Adjusting isotropic strain to set the shortest interatomic distance of InSb (zinc blende)

Target: a shortest interatomic distance of 2.885 Å (tolerance 0.003 Å) for InSb (zinc blende), adjusted through the isotropic strain. Method: PBEsol, the unnamed code. The computed settings are restricted to -3, -2, -1.5, -1, 0, +0.5, +1, +1.5, +2, +2.5 and +3 %.

The first run, at 0 %, gives 2.823 Å. The value obtained so far is too low, and stretching the lattice lengthens the bonds. The search therefore moved to +2.5 %, where the result is 2.893 Å. A linear estimate based on the last two runs gives about +2.21 %. Of the available settings, +2 % is closest. It yields 2.879 Å. Neither +2 % nor +2.5 %, which are neighbouring settings, gives a result within the tolerance of the target, although the target of 2.885 Å lies between their results. The closer of the two is +2 %, at 2.879 Å. The target would be reached at about +2.21 % on a straight line between them.